Among 16 crystals of two elements, we look for a crystal whose maximum atomic spin moment equals 3.29 μB within 0.10 μB. Each candidate is calculated in turn with LDA in CP2K 2026.2. The structures come from a prior relaxation with PBE.

We collect the density of states near the Fermi level of the candidates, taken from earlier calculations, in the following table.

| candidate | DOS within 0.2 eV of the Fermi level (states/eV per atom) |
|---|---|
| Fe2Ni (I4/mmm) | 0.808 |
| MnAs (NiAs type) | 0.627 |
| AlFe (CsCl type) | 1.122 |
| Cr3Se4 (C2/m) | 0.329 |
| FeO (P4_2/mmc) | 1.026 |
| V3Ga (Pm-3n) | 1.925 |
| FeSi (P6_3/mmc) | 1.000 |
| Fe3Ni (Cu3Au type) | 1.139 |
| CrSe (zinc blende) | 0.702 |
| CrPb (NiAs type) | 0.796 |
| MnSi (P2_13) | 0.683 |
| FeCo (R-3m) | 1.106 |
| ZrNi5 (F-43m) | 1.195 |
| MnGa (P2_13) | 0.851 |
| FeCo (Cmmm) | 0.862 |
| FeGe (P6/mmm) | 0.842 |

In earlier results for crystals of two elements, the maximum atomic spin moment is mostly smaller where the density of states near the Fermi level is higher. This guides which candidate we examine next. We start with Cr3Se4, whose maximum atomic spin moment comes out at 3.72 μB. The value exceeds the target, and we choose MnAs, whose density of states near the Fermi level is higher at 0.627 states/eV per atom. It gives 3.28 μB. With this result, the search finds the crystal that matches the target of 3.29 μB.